This problem asks for the pressure that brings the band gap of Al2O3 (R-3c) to 6.13 eV, within 0.01 eV. Each run is a PBE calculation in FLEUR. The crystal structures had been relaxed with PBEsol before these calculations. The settings for which runs can be made are limited to 0, 1.5, 3 and 6 GPa. Values between or beyond these cannot be calculated.

Starting at 6 GPa, the calculation gives 6.42 eV. The first run, at the extreme setting, gave a value that was too high, which leaves only one direction open. The run at 3 GPa comes next and yields 6.28 eV. The straight line through the two most recent results meets the target at roughly −0.2 GPa. At 0 GPa, the nearest setting available, the result is 6.13 eV. This is within the tolerance, and the search ends here.